### Finding the pressure that gives AlCuO2 (P6_3/mmc) its target electronic permittivity

Goal: find the pressure at which the electronic permittivity of AlCuO2 (P6_3/mmc) reaches 5.819, within 0.008. We run PBEsol calculations in VASP 6.6.1. The setup allows runs at 0, 4, 8 and 12 GPa and at no other settings.

We begin with 0 GPa, which yields 5.652.

Since the first run already uses an extreme setting and its value is too low, the search can only move one way. 4 GPa is next and gives 5.709.

We fit a straight line to the last two runs, which hits the target near 11.7 GPa. The run at 12 GPa, closest to that, gives 5.818.

The value is close enough to 5.819, so the search closes after three runs.